Cd4Te2SeS (P3m1): biaxial strain in the (0001) plane required for a given in-plane stress

For Cd4Te2SeS (P3m1), the biaxial strain in the (0001) plane giving an in-plane stress of -0.708 GPa, to within 0.100 GPa, was sought through a series of calculations with Stillinger-Weber in LAMMPS 22 Jul 2025. The available settings were limited to -1.5, -0.75, +0.75 and +1.5 %, and no runs were made at other values.

At +1.5 %, the starting point, the result was 1.401 GPa.

The value so far was too high. Since more stretching needs more tensile stress, the next run used +0.75 %, which gave 0.707 GPa.

A linear estimate from the last two runs gave about -0.78 %, and the calculation was therefore made at -0.75 %, the nearest setting, yielding -0.702 GPa.

This lay within the tolerance, and no further settings were tried.